## Screening crystals that contain bromine by formation energy

The question was which of 14 crystals that contain bromine reaches a formation energy of -0.3120 eV/atom within 0.0700 eV/atom, and we answered it by calculating one candidate at a time with r2SCAN+rVV10 in VASP 6.6.1.

Below, each candidate is shown with its known mean atomic mass.

```json
[
  {"candidate": "AgPbSBr (P4/nmm)", "mean atomic mass (u)": 107},
  {"candidate": "ScV2BrN2 (P-6m2)", "mean atomic mass (u)": 42},
  {"candidate": "BaSnBr2O2 (P4mm)", "mean atomic mass (u)": 75},
  {"candidate": "Au4BrN (P-43m)", "mean atomic mass (u)": 147},
  {"candidate": "La2GeBr2 (R-3m)", "mean atomic mass (u)": 102},
  {"candidate": "Cr2SBr2O (Pmm2)", "mean atomic mass (u)": 52},
  {"candidate": "TiBrO (Pmmn)", "mean atomic mass (u)": 48},
  {"candidate": "ScPbPBr2 (P-6m2)", "mean atomic mass (u)": 89},
  {"candidate": "VMoP2Br2 (P-6m2)", "mean atomic mass (u)": 61},
  {"candidate": "ScPbSbBr2 (P-6m2)", "mean atomic mass (u)": 107},
  {"candidate": "NiBr2 (R-3m)", "mean atomic mass (u)": 73},
  {"candidate": "ScAgBr4 (P2/m)", "mean atomic mass (u)": 79},
  {"candidate": "SnBiBr (P3m1)", "mean atomic mass (u)": 136},
  {"candidate": "GeSnBr2O2 (P4mm)", "mean atomic mass (u)": 64}
]
```

For crystals that contain bromine, earlier results show a higher formation energy mostly where the mean atomic mass is higher, so this trend guides the search.

We started with ScPbPBr2, which gives -0.8444 eV/atom. The result is under the target, so the next choice was AgPbSBr, with its higher mean atomic mass of 107 u. It gives -0.2754 eV/atom. With this the target of -0.3120 eV/atom is met within the tolerance, and this crystal is the answer.